# TiO2 (C2/m): setting the minimum direct gap with the strain along [010] under uniaxial stress

At what strain along [010] under uniaxial stress does the minimum direct gap of TiO2 (C2/m) come to 3.007 eV, within 0.005 eV? Calculations with vdW-DF-cx in SIESTA answer this. The structures used here come from an earlier relaxation with PBEsol. The available settings are limited to -1.5, -0.75, 0, +0.75 and +1.5 %.

We start at 0 % and get 2.988 eV. Since the value is too low and one run shows no direction, we add a run at +1.5 %. It comes out at 2.945 eV.

A straight line through the last two runs reaches the target at about -0.66 %. The nearest setting available is -0.75 %, which gives 3.010 eV. The result falls within the tolerance, so the search is finished after three runs.